## Locating a chosen band gap among crystals that contain bromine

Calculations with PBE0@PBE, carried out in GPAW for one candidate after another, are used to find which of 10 crystals that contain bromine has a band gap of 6.8 eV within 0.2 eV. The structures used here are those obtained from a preceding relaxation with PBEsol. The following table gives the mean atomic mass, known already, for all candidates.

| candidate | structure | mean atomic mass (u) |
|---|---|---|
| Cs2Mg2I3Br3 | Pm | 93 |
| Ag2IBr | P4/mmm | 106 |
| Li4IBr3 | Pm-3m | 49 |
| Cs2SI3Br3 | R3m | 102 |
| RbKIBr | P4/mmm | 83 |
| Hg2IBr | I4mm | 152 |
| CsPbBr3 | cubic perovskite | 116 |
| CsPbBr3 | I4/mcm | 116 |
| Ca3AsBr3 | Pm-3m | 62 |
| K3BrCl2 | I4/mmm | 45 |

In the search that follows, one guide is the trend seen earlier for crystals that contain bromine: where the mean atomic mass is higher, the band gap is mostly smaller.

The first candidate is Hg2IBr, whose band gap comes out at 2.8 eV. The result lies below the target. The next candidate therefore has a lower mean atomic mass, namely RbKIBr at 83 u, and gives 5.9 eV. A straight line through the last two results puts the target at a mean atomic mass of about 63 u. Of the crystals left, Ca3AsBr3 comes nearest, at 62 u, and gives 3.3 eV. With Ca3AsBr3, the result departs from the target rather than approaching it. This shows that the mean atomic mass is not all that matters, and the search continues. Since the value falls short of the target, the search moves to K3BrCl2, whose mean atomic mass of 45 u is lower. Its result is 6.8 eV. That matches the target of 6.8 eV within the tolerance, so this is the crystal that was looked for.